### Screening sulfur vacancies in crystals that contain sulfur by defect formation energy

Using PBE in CP2K, we calculate the defect formation energy of 15 sulfur vacancies in crystals that contain sulfur one after another until one reaches 3.30 eV within 0.20 eV.

Earlier calculations provide the maximum shift of a host atom for every candidate, as the following table shows.

| candidate | crystal structure | defect | max. shift of a host atom (Å) |
|---|---|---|---|
| KInP2S7 | C2 | S vacancy (site 2 of 4), cell of 32 atoms | 0.87 |
| SnPbSeS | Pmm2 | S vacancy, cell of 31 atoms | 0.58 |
| HfTiSn2S8 | C2/m | S vacancy (next to 2 Sn and 1 Ti), cell of 23 atoms | 0.42 |
| ZrSiS | P4/nmm | S vacancy, cell of 23 atoms | 0.05 |
| SrCaTeS | R3m | S vacancy, cell of 27 atoms | 0.07 |
| Zr2HfS6 | – | S vacancy (next to 1 Hf and 2 Zr), sheet, cell of 26 atoms | 0.33 |
| NbWS4 | – | S vacancy (next to 2 Nb and 1 W), sheet, cell of 35 atoms | 0.34 |
| Hf2Sn2SeS7 | Cm | S vacancy (site 3 of 5), cell of 23 atoms | 0.53 |
| PbS | rock salt | S vacancy, cell of 31 atoms | 0.06 |
| SnSeS | Imma | S vacancy, cell of 23 atoms | 0.40 |
| Hg5Te2S3 | R3m | S vacancy (site 2 of 3), cell of 29 atoms | 2.34 |
| Zn3SeS2 | Cm | S vacancy (site 1 of 2), +1.2% biaxial strain in the (11-20) plane, cell of 23 atoms | 0.66 |
| LiYS2 | R-3m | S vacancy, cell of 27 atoms | 0.11 |
| PtS | P4_2/mmc | S vacancy, −0.75% biaxial strain in the (001) plane, cell of 31 atoms | 0.13 |
| Pb4TeSeS2 | R3m | S vacancy (site 2 of 2), −2% biaxial strain in the (0001) plane, cell of 31 atoms | 0.10 |

In earlier results for sulfur vacancies in crystals that contain sulfur, the defect formation energy is mostly lower where the maximum shift of a host atom is larger. This guides which candidate we examine next. Starting with the S vacancy in Hf2Sn2SeS7, we find a defect formation energy of 1.58 eV. Since the result is too low, the next candidate has a smaller maximum shift of a host atom. For the S vacancy in ZrSiS (0.05 Å), we obtain 3.49 eV. This crystal therefore matches the target of 3.30 eV, and the search stops after two runs.